### Search over biaxial strain in the (001) plane for a target mean nearest-neighbour distance of TiSnPb2O6 (P4mm)

The question here is at which biaxial strain in the (001) plane the mean nearest-neighbour distance of TiSnPb2O6 (P4mm) comes within 0.0020 Å of 2.0323 Å. I answered it with PET-OMat-S calculations in UPET 0.3.1. My runs can be set up at -4.5, -3, -1.5 and 0 % and nowhere else.

A first calculation at 0 % gives 2.0674 Å. The current value is too high. From physics, stretching a crystal usually moves its atoms apart. The next setting is therefore -3 %, and there the value is 2.0406 Å. A straight line through the two latest runs points to about -3.9 %. The nearest available setting is -4.5 %, where I obtained 2.0331 Å. The result meets the target of 2.0323 Å within the tolerance, so the search ends after three runs.

The runs described above are listed below in chronological order.

| strain (%) | mean nearest-neighbour distance (Å) |
|---|---|
| 0 | 2.0674 |
| -3 | 2.0406 |
| -4.5 | 2.0331 |